Using MACE-MPA-0 in MACE, candidates from 10 crystals that contain zinc are calculated one after the other until one has a bulk modulus within 3.0 GPa of 58.8 GPa. Earlier calculations already give the formation energy of every candidate, listed below.

```
candidate	formation energy (eV/atom)
MgZn5Al3GaO12 (Cm)	-2.1967
ZnInNiBi (P3m1)	-0.0605
Mg2Zn5O7 (R3m)	-1.9058
MgZn2Cd2O5 (R3m)	-1.5938
Zn2CdO3 (P6_3mc)	-1.3924
MgZnCdO3 (P1)	-1.8019
MgZnNiAu (P4/mmm)	-0.2803
MgZn2CdO4 (R3m)	-1.7244
Zn2AlNi3 (P4/mmm)	-0.3891
Zn3Te2Se (Imm2)	-0.5596
```

Among crystals that contain zinc, a higher formation energy has mostly gone with a lower bulk modulus in earlier results, so the choice is made with that in mind. The search starts with MgZn5Al3GaO12, whose bulk modulus comes out at 159.2 GPa. With the value too high, ZnInNiBi comes next for its higher formation energy of −0.0605 eV/atom, and it gives 57.3 GPa. This is the crystal we were looking for, so the search stops here.